### Search among crystals that contain lead for a given effective hole mass

Task: find, among 9 crystals that contain lead, a crystal whose effective hole mass is 0.188 mₑ (tolerance 0.030 mₑ). Method: LAK, program: VASP 6.6.1, one candidate per run. The crystal structures had been relaxed with r2SCAN beforehand.

Previous calculations provide the minimum direct gap of all candidates. They are collected in the following table.

| candidate | minimum direct gap (eV) |
|---|---|
| ZrHfPb2O6 (P4mm) | 3.04 |
| Si5Ge6Pb (Cm) | 0.44 |
| Cu2GePbS4 (I-4) | 1.41 |
| PbP2H5CI3 (Amm2) | 1.85 |
| SnPb4Se2S3 (I4/mmm) | 0.66 |
| CsPbI3 (P4/mbm) | 2.01 |
| SnPb2Se2S (I4mm) | 0.44 |
| Pb6SeS5 (P-6m2) | 1.88 |
| HfSnPb2O6 (C2/m) | 3.12 |

For crystals that contain lead, earlier results indicate that the effective hole mass is mostly larger where the minimum direct gap is larger. The choice of candidates follows this trend.

1. The first candidate is HfSnPb2O6. Its effective hole mass comes out at 1.088 mₑ.
2. The value is above the target. The next candidate, SnPb4Se2S3, has a smaller minimum direct gap of 0.66 eV and yields 0.188 mₑ.

This is the crystal that was looked for. The search took two runs.